We look for a defect formation energy of 8.7 eV, within 0.3 eV, among 13 silicon vacancies. Each candidate gets its own PBEsol calculation in VASP 6.6.1.

Earlier calculations give the outward shift of the neighbours for each candidate. The values are listed below.

| candidate | crystal structure | defect | mean outward shift of neighbours (Å) |
|---|---|---|---|
| ZrWSi | P-62m | Si vacancy (next to 3 W and 6 Zr), cell of 26 atoms | 0.03 |
| MoSi4C5 | P3m1 | Si vacancy (site 4 of 4), cell of 39 atoms | 0.19 |
| Si3Ge3N8 | R3 | Si vacancy, cell of 27 atoms | 0.15 |
| Si2Ge3C | Cm | Si vacancy (next to 1 C), cell of 35 atoms | 0.30 |
| Si3N4 | P31c | Si vacancy (site 1 of 2), cell of 27 atoms | 0.47 |
| Si6GeC5 | Cm | Si vacancy (site 4 of 6), cell of 23 atoms | 0.15 |
| Ge2SiN4 | Imma | Si vacancy, cell of 27 atoms | 0.41 |
| Si15C | Amm2 | Si vacancy (site 8 of 11), cell of 31 atoms | 0.17 |
| Hf2Si2PI | P4mm | Si vacancy, cell of 23 atoms | -0.01 |
| Si10GeSn | Cm | Si vacancy (site 1 of 10), cell of 35 atoms | -0.32 |
| MgZnSiO4 | Cm | Si vacancy (site 2 of 2), cell of 27 atoms | 0.35 |
| Si7GeSn2 | Imm2 | Si vacancy (site 4 of 7), cell of 29 atoms | -0.59 |
| ZrHf2TiSi8 | C222 | Si vacancy (next to 2 Hf, 9 Si, 1 Ti and 2 Zr), cell of 23 atoms | -0.01 |

Among silicon vacancies, those with a larger outward shift of the neighbours mostly have a higher defect formation energy. We use this trend to choose the next candidate. The Si vacancy in Hf2Si2PI is calculated first and gives 2.4 eV. Since the result is too low, the next choice is the Si vacancy in Ge2SiN4, with a larger outward shift of the neighbours of 0.41 Å. The calculation gives 8.9 eV. This is within the tolerance. The search is complete.